Setting the biaxial strain in the (100) plane to match a wanted mean nearest-neighbour distance for ZnSnO3 (C2/m)

At what biaxial strain in the (100) plane does ZnSnO3 (C2/m) reach a mean nearest-neighbour distance of 1.991 Å, to within 0.001 Å? To find out, we run PBE calculations in CP2K at several settings. Calculations are possible at -0.8, 0, +0.8 and +1.6 %, and at no other settings.

We start at 0 % and get 1.993 Å. The result so far is too high. Since stretching a crystal usually moves its atoms apart, the next run moves to -0.8 %, which gives 1.991 Å. Since the value is within the tolerance, the workflow stops at this point.